Finding the biaxial strain in the (001) plane that gives CrBr2 (P-1) the right strain normal to the plane

Calculations with PBE+D3(BJ) in GPAW are used to track down the biaxial strain in the (001) plane at which the strain normal to the plane of CrBr2 (P-1) comes to 0.4 %, allowing a margin of 0.1 %. Because runs can only be performed at -1, -0.5, +0.5 and +1 %, the question comes down to choosing among these settings.

To begin with, a run at +1 % gives -0.8 %. It is known that a crystal that is stretched in a plane usually gets thinner across it. Since the value found so far is too low, the search shifts accordingly to -0.5 %, where the result is 0.4 %. The result sits close enough to the target to count as a hit, and the search finishes after two runs.